## Computational screening of crystals of space group Fm-3m that contain oxygen by lattice parameter a

One at a time, 13 crystals of space group Fm-3m that contain oxygen are calculated with SevenNet-0+D3(BJ) in SevenNet until one gives a lattice parameter a of 7.844 Å within 0.030 Å.

Each candidate's mean atomic mass, available beforehand, is tabulated below.

```json
[
  {"candidate": "Ba2ScNbO6", "mean atomic mass (u)": 50.85},
  {"candidate": "Ba2TaAsO6", "mean atomic mass (u)": 62.65},
  {"candidate": "Ba2NbAlO6", "mean atomic mass (u)": 49.05},
  {"candidate": "SrTi2PbO6", "mean atomic mass (u)": 48.65},
  {"candidate": "BaSrZr2O6", "mean atomic mass (u)": 50.34},
  {"candidate": "NaScTi2O6", "mean atomic mass (u)": 25.97},
  {"candidate": "Ba2TaBiO6", "mean atomic mass (u)": 76.06},
  {"candidate": "Sr2TaAlO6", "mean atomic mass (u)": 47.92},
  {"candidate": "SrCaTi2O6", "mean atomic mass (u)": 31.94},
  {"candidate": "TiSnPb2O6", "mean atomic mass (u)": 67.70},
  {"candidate": "NaLaSn2O6", "mean atomic mass (u)": 49.53},
  {"candidate": "Sr2TaInO6", "mean atomic mass (u)": 56.70},
  {"candidate": "NaCeTi2O6", "mean atomic mass (u)": 35.48}
]
```

Earlier results for crystals of space group Fm-3m that contain oxygen indicate that those with a higher mean atomic mass mostly have a larger lattice parameter a, which is used to guide the search. Starting with Ba2TaBiO6 yields 8.642 Å. Next is NaCeTi2O6, whose mean atomic mass of 35.48 u is lower. Its result is 7.733 Å. Since the value is too low, Sr2TaAlO6 is tried next, having a higher mean atomic mass of 47.92 u. It yields 7.811 Å. Linear estimation from the latest pair suggests a mean atomic mass near 53.18 u, so Ba2ScNbO6 (50.85 u) is next, yielding 8.280 Å. A lower mean atomic mass is needed, and SrTi2PbO6 (48.65 u) is calculated next, returning 7.861 Å. The target is met by SrTi2PbO6, with 7.861 Å, after five runs.